### Matching a target maximum gap near the Fermi level within phosphorus-doped crystals

Goal: among 11 phosphorus-doped crystals, find one whose maximum gap near the Fermi level is 1.77 eV, allowing 0.06 eV either way. We run GFN1-xTB in tblite for one candidate at a time. From previous calculations, we already know the change in volume per atom of every candidate. They are listed below.

| candidate | crystal structure | defect | change in volume (%) |
|---|---|---|---|
| WMoSe4 | P-6m2 | P-doped, −1.6% biaxial strain in the (0001) plane, cell of 24 atoms | -1.38 |
| Si5PbC6 | P3m1 | P-doped, cell of 36 atoms | 3.74 |
| Si5Ge3 | Pmm2 | P-doped, +1.5% biaxial strain in the (001) plane, cell of 32 atoms | -0.75 |
| Si4SnC5 | P3m1 | P-doped, cell of 40 atoms | 2.59 |
| Si5SnC6 | Cm | P-doped, cell of 24 atoms | 4.77 |
| WS2 | P6_3/mmc | P-doped, +2% biaxial strain in the (0001) plane, cell of 24 atoms | -1.64 |
| Si2GeC3 | P3m1 | P-doped, cell of 24 atoms | -0.41 |
| Si4Ge5Sn | Imm2 | P-doped, cell of 30 atoms | -1.67 |
| GeC7 | P-43m | P-doped, cell of 64 atoms | -0.43 |
| MoSeS | P6_3mc | P-doped, +1.5% biaxial strain in the (0001) plane, cell of 24 atoms | -1.19 |
| WMoSe3S | P3m1 | P-doped, −2% biaxial strain in the (0001) plane, cell of 24 atoms | -1.89 |

Earlier results for phosphorus-doped crystals show that those with a larger change in volume per atom mostly have a larger maximum gap near the Fermi level. We use that to pick the next candidate.

1. We start with P-doped WMoSe3S, which gives 0.67 eV.
2. Too low, so the next candidate should have a larger change in volume per atom. We take P-doped Si2GeC3 (-0.41 %) and get 0.86 eV.
3. That is too low. The next candidate, P-doped Si4SnC5, has a larger change in volume per atom (2.59 %) and gives 1.28 eV.
4. That is too low, so we pick a crystal with a larger change in volume per atom next: P-doped Si5PbC6, whose change in volume per atom is 3.74 %. It gives 0.83 eV.
5. P-doped Si5PbC6 does not follow the rule of thumb: its result moved away from the target. So the change in volume per atom is not everything, and we continue. Since that falls short, we go for a larger change in volume per atom. P-doped Si5SnC6, with a change in volume per atom of 4.77 %, gives 1.81 eV.

So this crystal matches within the tolerance, and the search stops here.